Crystals of space group P4mm that contain silver and their Young's moduli: finding a match

The question is which of 12 crystals of space group P4mm that contain silver has a Young's modulus of 119.9 GPa, within 3.0 GPa. We calculate the Young's modulus with MACE-MPA-0 in MACE, one candidate at a time. We can start from what earlier calculations tell us, namely the volume per atom of each candidate:

| candidate | volume per atom (Å³) |
|---|---|
| AlNiCuAg | 13.57 |
| Ti7Al4Ag3 | 16.60 |
| Co2CuAg | 13.14 |
| Ni3Ag3Sn2 | 16.15 |
| Al9CuAgIr | 15.23 |
| Ti2CuAg | 15.94 |
| TiCuAgRu | 15.14 |
| Rb3K3Ag2O2 | 32.86 |
| NiCu2Ag | 13.26 |
| LiTi2Ag | 17.24 |
| Ag3Rh3Sb2 | 17.48 |
| Ag3Ir3Sb2 | 17.74 |

The choice is guided by earlier results for crystals of space group P4mm that contain silver, in which a larger volume per atom mostly came with a lower Young's modulus.

Let's begin with Rb3K3Ag2O2. Its Young's modulus is 24.6 GPa.

Since that's too low, we look for a smaller volume per atom. For Ag3Ir3Sb2 the volume per atom is 17.74 Å³, and the result is 79.2 GPa.

We're under the target, so the next candidate should have a smaller volume per atom. Co2CuAg has 13.14 Å³, and it comes out at 122.5 GPa.

This is close enough to the target of 119.9 GPa, so the search can stop with this crystal.